This search targets a lattice parameter a of 7.5816 Å (within 0.0070 Å) for Cs2LiLaCl6 (Fm-3m) by varying the share of Cs replaced by K. All runs use PET-OMat-S in UPET. The settings available to me were 0, 25, 50, 75 and 100 %, and I have no results in between.

I begin at 25 %, where I find 7.6361 Å. This is too high, and a single run does not show which direction to take, so I run a second calculation at 0 %. It gives 7.6683 Å. From a linear estimate based on the last two runs, I expect the target near 67 %. I run the closest available setting, 75 %, and obtain 7.5653 Å. Because the target falls between the values at 25 % and 75 %, the next run is at 50 %. The result is 7.6004 Å. No setting met the target. The target of 7.5816 Å lies between the results for 50 % and 75 %, which are neighbouring settings, but neither result is within the tolerance. The closest is 75 %, with 7.5653 Å. A linear interpolation between the two suggests the target would be reached at about 63 %.